I looked for the pressure at which the band gap of AlGa2N3 (P3m1) comes to 2.60 eV, within 0.02 eV, using PW91 in GPAW 26.7.0. The geometries come from a prior relaxation with PBEsol. The available settings for runs are 0, 3, 6, 9 and 12 GPa, and no others.

Starting at 0 GPa gives 2.51 eV. With the first run at the limit of the range giving a value that was too low, every remaining setting lies on one side of it. Next in line was 3 GPa, which gave 2.61 eV. That is within the tolerance of the target, so the search ends here.